For TaNbP2 (Imm2), the strain along [100] under uniaxial stress is varied until the volume per atom comes to 15.97 Å³, within 0.01 Å³. The calculations use PBE in GPAW 26.7.0. No settings other than -1, -0.5, 0, +0.5 and +1 % can be run.

A first calculation at 0 % yields 15.95 Å³.

Stretching a crystal usually gives it more volume. With the value too low, +0.5 % is the next setting, and it yields 15.97 Å³. That meets the target of 15.97 Å³. Search complete.